We asked at which biaxial strain in the (001) plane the band gap of Mg2TeSe (I-42d) reaches 2.349 eV, to within 0.010 eV, and answered this with vdW-DF-cx calculations in SIESTA. The setting can take only the values -2.4, -1.2, 0, +1.2 and +2.4 %, and no other values were available for the calculations.

We started at 0 %, which gives 2.510 eV.

Because the value is too high and one run gives no direction, we made a second run at −2.4 %. This yields 2.611 eV.

A straight line through the last two runs reaches the target at about +3.8 %. The nearest available setting is +2.4 %, which gives 2.354 eV.

With this, the target of 2.349 eV is met within the tolerance, and the search is finished after three runs.

Each run mentioned in the text appears in the table below, arranged in the order of calculation.

| strain (%) | band gap (eV) |
|---|---|
| 0 | 2.510 |
| −2.4 | 2.611 |
| 2.4 | 2.354 |